## Finding the share of Ga replaced by Al that gives GaS (R-3m) a chosen maximum gap near the Fermi level

Aim of this experiment: find the share of Ga replaced by Al that brings the maximum gap near the Fermi level of GaS (R-3m) to 2.925 eV (tolerance 0.005 eV). Method: DSH, as implemented in the unnamed code. All structures come from a preceding relaxation carried out with HSE06+D3. In this protocol, the allowed settings are fixed to 0, 7.14, 12.5 and 25 %. Intermediate settings cannot be run.

At 25 %, the first calculation gives 2.765 eV. Because the opening run was made at an extreme setting and already gave a value that is too low, the search can only move in one direction. We continue with 7.14 %, which yields 2.936 eV. Since the results at 7.14 % and 25 % bracket the target, the next run is at 12.5 %, in between. Result: 2.923 eV. The result is within the tolerance, which completes the search. In total we made three runs.